Films that contain cadmium: search for a given surface energy

To find which of 17 films that contain cadmium reaches a surface energy of 0.419 J/m² within 0.030 J/m², we ran MACE-MPA-0+D3(BJ) calculations in MACE, one candidate at a time.

From earlier calculations we had the following values of mean nearest-neighbour distance for the candidates.

\begin{tabular}{lrrr}
\hline
candidate & crystal structure & film & mean nearest-neighbour distance (Å) \\
\hline
ZnCdTe2(010) & Cm & 11.1 Å & 2.6753 \\
La2CdSnO6(001) & P2\_1/c & 9.0 Å & 2.1463 \\
Cs2CdF4(001) & I4/mmm & 14.9 Å & 2.4877 \\
CdHgTeSe(11-20) & R3m & 9.1 Å & 2.6863 \\
CaCdGeP2(11-20) & P6\_3mc & 4.0 Å & 2.5292 \\
Mg2CdSeS2(100) & Cmc2\_1 & 6.2 Å & 2.4313 \\
Cd2TeSe(11-20) & R3m & 9.1 Å & 2.6732 \\
ZnCd3O4(010) & C2/m & 4.9 Å & 2.0610 \\
InCdSbS(11-20) & R3m & 6.6 Å & 2.5930 \\
Mg2ZnCd2S5(100) & Imm2 & 6.0 Å & 2.4057 \\
Zn3Cd2Se2S3(11-20) & R3m & 8.0 Å & 2.3705 \\
ZnCdO2(010) & Pmc2\_1 & 18.2 Å & 2.0314 \\
CdSe(110) & zinc blende & 8.8 Å & 2.6222 \\
CdSeO4(100) & Pmn2\_1 & 9.9 Å & 1.7689 \\
CdSiN2(11-20) & R3m & 6.3 Å & 1.8221 \\
InCdAgSe3(010) & Cm & 8.5 Å & 2.5883 \\
Cd2As2O7(110) & C2/m & 16.4 Å & 1.8119 \\
\hline
\end{tabular}

Earlier results for films that contain cadmium showed that those with a larger mean nearest-neighbour distance mostly have a lower surface energy. This guided the choice of candidates.

We started with Mg2ZnCd2S5(100), which gave 0.693 J/m². Since the result was too high, we chose CdHgTeSe(11-20), with a larger mean nearest-neighbour distance (2.6863 Å). Its result was 0.296 J/m². A straight line through the last two results put the target at a mean nearest-neighbour distance of about 2.5994 Å. The nearest remaining candidate was InCdSbS(11-20) (2.5930 Å), which gave 0.498 J/m². The last two results, on a straight line, pointed to a mean nearest-neighbour distance of about 2.6295 Å. Among those left, CdSe(110) (2.6222 Å) was nearest. Its result was 0.436 J/m². The result was within the tolerance, and the search ended with this crystal.